### Screening crystals of space group P3m1 that contain phosphorus for a required longitudinal speed of sound

This search covers 13 crystals of space group P3m1 that contain phosphorus. The goal is a longitudinal speed of sound of 5.684 km/s within 0.080 km/s, and candidates are calculated one after another using PET-OMAD-S in UPET.

The mean atomic mass is already known for every candidate and is listed below.

```
candidate    mean atomic mass (u)
In2SbP                         96
Ga2In4Sb3P3                    88
In2BSb2P                       86
GaInP2                         62
Al6As5P                        47
AlIn3P4                        62
AlIn5Sb4P2                     96
AlInP2                         51
In3SbP2                        88
InB2SbP2                       53
Ga3SbAsP                       73
B3P2N                          18
GaBSbP                         58
```

Earlier results for crystals of space group P3m1 that contain phosphorus show that those with a higher mean atomic mass mostly have a lower longitudinal speed of sound. We use this to guide the choice of the next candidate.

Starting with Al6As5P, we obtain 5.843 km/s. Since the value is too high, the next choice is AlInP2, whose mean atomic mass of 51 u is higher. It yields 5.664 km/s. This crystal meets the target of 5.684 km/s within the tolerance, so it is the one we were looking for, found after two runs.